**Tuning the distance to the site's neighbours of Al2PtRu (Heusler) by share of Al replaced by Ga**

For Al2PtRu (Heusler), the share of Al replaced by Ga is sought that gives a distance to the site's neighbours of 2.6058 Å to within 0.0005 Å. Each setting is evaluated with PBEsol in VASP. Because the runs were restricted to 0, 6.25, 12.5 and 25 %, intermediate settings are not considered here.

The first run, at 6.25 %, gives 2.6035 Å. With the result below the target and no direction yet known, a second run at 12.5 % is needed. It gives 2.6044 Å.

Drawing a straight line through the two most recent results puts the target near 22.2 %. The closest setting that can be used, 25 %, yields 2.6061 Å. The result is close enough to the target value of 2.6058 Å, so the search ends after three runs.

All calculations made in the course of the search appear in the following table, in chronological order.

| share replaced (%) | mean distance to neighbours (Å) |
|---|---|
| 6.25 | 2.6035 |
| 12.5 | 2.6044 |
| 25 | 2.6061 |